Among 15 crystals that contain sulfur, we look for one with a volume per atom of 25.409 Å³ ± 0.400 Å³. Candidates are calculated one by one with SCAN in VASP.

For all candidates, the mean atomic mass is already available:

```
candidate       structure  mean atomic mass (u)
HgS2                 Pa-3                 88.24
SnPbSeS               R3m                109.24
Ca2TeS             P4/mmm                 59.95
BaTiS3                R3m                 56.28
HgS           zinc blende                116.33
NdS             rock salt                 88.15
Al2CdS4            spinel                 42.09
SnSeS                Imma                 76.58
Cd3TeSeS             P3m1                 95.98
ZrGeSn2Se4S4           C2                 70.45
In4TeSeS4              P1                 79.41
AgGaS2              I-42d                 60.43
Hg7Te5SeS              Cm                153.80
InS                  Pnnm                 73.44
HfTiSO               P3m1                 68.60
```

For crystals that contain sulfur, a higher mean atomic mass has mostly gone with a larger volume per atom in earlier results, and the choice follows this.

The first candidate is HfTiSO. Its volume per atom comes out as 13.160 Å³.

To raise the result, the next crystal has a higher mean atomic mass: Hg7Te5SeS, 153.80 u, giving 32.096 Å³.

A straight line through the last two results puts the target at a mean atomic mass of about 123.71 u. Of those left, HgS (116.33 u) is nearest and gives 25.710 Å³.

This is the crystal sought, and the search stops here after three runs.